At which thickness of a film with (11-20) faces does MgZnSe2 (R3m) have a minimum direct gap of 1.94 eV, to within 0.01 eV? Calculations with LDA in CP2K are used to answer this. All structures come from an earlier relaxation with PBEsol. The available settings are 6.1, 8.2, 10.2 and 12.2 Å, and runs at settings in between are not possible.

Starting at 10.2 Å, the calculation gives 2.01 eV.

That is too high, and one run does not show which way to go, so a second run follows at 12.2 Å. It gives 1.95 eV. That is close enough to 1.94 eV, and the search stops after two runs.